Problem: find the strain along [100] under uniaxial stress at which the volume per atom of Sn2Sb2Se5 (Cm) reaches 28.669 Å³ within 0.030 Å³. The volume per atom is calculated with r2SCAN in VASP. Only the settings -3, -2, -1 and 0 % can be computed.

The search begins at -3 %, where the value obtained is 28.307 Å³. It is known that stretching a crystal usually gives it more volume. With the present value too low, the next run uses -1 % and gives 28.654 Å³. The result lies within the tolerance, so the search ends here.